Search over pressure for a target lattice parameter b of HgPI2N (Amm2)

For HgPI2N (Amm2), the pressure is varied until the lattice parameter b comes to 10.207 Å within 0.040 Å. Method: rev-vdW-DF2, program: VASP. No settings other than 1, 2, 3 and 4 GPa can be run.

Run 1, at 4 GPa: 9.770 Å. The value so far is too low. Since pressure usually shortens the lattice parameters, the next setting was taken on the side this indicates: 2 GPa, which gave 10.184 Å. This falls within the tolerance, so no further settings were tried.